On the biaxial strain in the (001) plane at which ZnNi (P4/mmm) attains a set volume per atom

Target: a volume per atom of 11.893 Å³ for ZnNi (P4/mmm), within 0.008 Å³, reached by adjusting the biaxial strain in the (001) plane. Each run is a PBE calculation in GPAW. The available settings are limited to -2.4, -1.6, -0.8 and 0 %.

The first run is made at 0 %. Result: 12.050 Å³.

The value so far is too high. Since stretching a crystal usually gives it more volume, -0.8 % was run next. It gave 12.008 Å³.

A straight line through the last two runs reaches the target at about -2.99 %. The nearest available setting, -2.4 %, gives 11.897 Å³.

This result lies within the tolerance, so no further runs are needed. Total: three runs.